Our goal is a lattice parameter a of 3.802 Å for LaYGa2O6 (P4/mmm), within 0.002 Å, and the setting we can change is the pressure. We find it by running PBEsol calculations in the unnamed code. It helps to know from the start that runs are possible only at 0, 2, 4 and 6 GPa and at no setting in between.

Our first calculation is at 0 GPa, and the result is 3.828 Å. The value so far is too high. We know that pressure usually shortens the lattice parameters, so the next setting should lie on the side this points to. We try 4 GPa, which gives 3.803 Å. This is within the tolerance, so we stop. In total the search needed two runs.